## The maximum zone-centre phonon frequency without LO shift of crystals of four elements: locating a chosen value

Here 16 crystals of four elements are searched for a maximum zone-centre phonon frequency without LO shift of 309.5 cm⁻¹, within 20.0 cm⁻¹, with one candidate at a time calculated by SevenNet-0 in SevenNet 0.13.0.

Listed below is the volume per atom of each candidate, taken from earlier calculations.

| candidate | structure | volume per atom (Å³) |
|---|---|---|
| GaInAsP | R3m | 25.08 |
| AlCu2BS4 | I-4 | 16.37 |
| In3SbAsP | P3m1 | 30.69 |
| Ti2CoNi2Si4 | P3m1 | 13.82 |
| Ba3HfTi2O9 | P-3m1 | 13.67 |
| Ca2VRhO6 | P4/mmm | 11.80 |
| Li2PdPbO4 | I-4m2 | 11.44 |
| KScZr2O6 | Pmm2 | 14.70 |
| AlInBiAs | Pm | 31.04 |
| Ca2ZrHfO6 | I4/m | 13.39 |
| Ta2NbVO8 | Cmm2 | 12.07 |
| Al3NiCuIr | Cmcm | 13.51 |
| LuYO2F2 | R3m | 12.96 |
| ZnCdSn2O4 | P4/mmm | 14.34 |
| Ba2NiMoO6 | Fm-3m | 13.66 |
| Cd2CuGeO4 | Cm | 14.28 |

The choice is guided by earlier results for crystals of four elements: in these, a larger volume per atom mostly comes with a lower maximum zone-centre phonon frequency without LO shift. Calculated first, Ca2VRhO6 gives 795.8 cm⁻¹. Too high a result calls for a larger volume per atom, and GaInAsP, with 25.08 Å³, gives 305.4 cm⁻¹. Since this is within the tolerance of the target value, this crystal is the one that was looked for, found after two runs.